Which of 11 crystals that contain oxygen has an effective electron mass of 0.16 mₑ, within 0.01 mₑ? We calculate the effective electron mass for one candidate at a time with WC in FLEUR. Before these calculations, the structures were relaxed with a different method, PBE. The following table summarises what earlier calculations tell us about the band gap of each candidate.

```
candidate                  band gap (eV)
SiPbO3 (cubic perovskite)            1.3
BaCaYTaO6 (F-43m)                    3.4
Ge3SnO8 (Cmmm)                       0.8
ScIn3O6 (R-3)                        1.8
ZnO (rock salt)                      0.7
Zr2Pb3O7 (I4/mmm)                    2.0
Si3GeO8 (Cmmm)                       3.5
LiInO2 (P-6m2)                       0.3
Mg3SO2 (P-3m1)                       0.4
LiLaSn2O6 (Fm-3m)                    1.3
Cs2Ga2SO3 (R-3m)                     1.8
```

For crystals that contain oxygen, earlier results suggest that the effective electron mass is mostly larger where the band gap is larger. We let this guide the search.

Starting with LiLaSn2O6, we get 0.20 mₑ. That is too high, so next comes a crystal with a smaller band gap: Ge3SnO8, whose band gap is 0.8 eV. It gives 0.18 mₑ. From the last two results, a straight line reaches the target at a band gap of about 0.3 eV. We take LiInO2 (0.3 eV), the nearest remaining candidate, and get 0.14 mₑ. The straight line through the last two results meets the target at a band gap of about 0.6 eV, so ZnO, with 0.7 eV, comes next. It gives 0.17 mₑ. Its value matches the target of 0.16 mₑ within the tolerance, so this is the crystal the search was meant to find.